Finding the biaxial strain in the (001) plane at which AlGa2As3 (Imm2) has the desired mean nearest-neighbour distance

For AlGa2As3 (Imm2), the biaxial strain in the (001) plane is sought at which the mean nearest-neighbour distance equals 2.4668 Å to within 0.0010 Å. The calculations use r2SCAN in the unnamed plane-wave code. Runs can be carried out at the following settings only: -1.5, -0.75, 0, +0.75 and +1.5 %.

At 0 %, the first calculation yields 2.4535 Å.
As stretching a crystal usually moves its atoms apart, and the present result is too low, the setting +1.5 % lies on the appropriate side. Its run gives 2.4665 Å.
This is within the tolerance, and the search ends here.